## Screening of crystals of space group R-3m for a prescribed net spin moment per atom

Target: net spin moment per atom of 0.35 μB, tolerance 0.05 μB. Candidates: 10 crystals of space group R-3m. Method: PW91. Program: FLEUR MaX-R8.1. Calculations are made one candidate at a time. Structures used in these calculations had been relaxed with PBE.

The density of states near the Fermi level of each candidate, known from earlier calculations, is listed below.

```
candidate,DOS within 0.2 eV of the Fermi level (states/eV per atom)
FeCo,1.10
Fe2Co4SiSb,0.60
FeNi,0.91
In2Fe3,0.93
Co3Pd,1.16
Co3Cu,1.01
ZnCoO2,0.72
CrW3N4,0.44
Co3Rh,1.24
NaTiS2,0.55
```

Among crystals of space group R-3m, a higher density of states near the Fermi level has mostly gone with a larger net spin moment per atom in earlier results. The next candidate is chosen on this basis.

1. The first candidate is FeCo. Its net spin moment per atom is 2.06 μB.
2. Since the value exceeds the target, the search moves to a lower density of states near the Fermi level. CrW3N4, at 0.44 states/eV per atom, gives 0.37 μB.

This crystal meets the criterion, which concludes the search.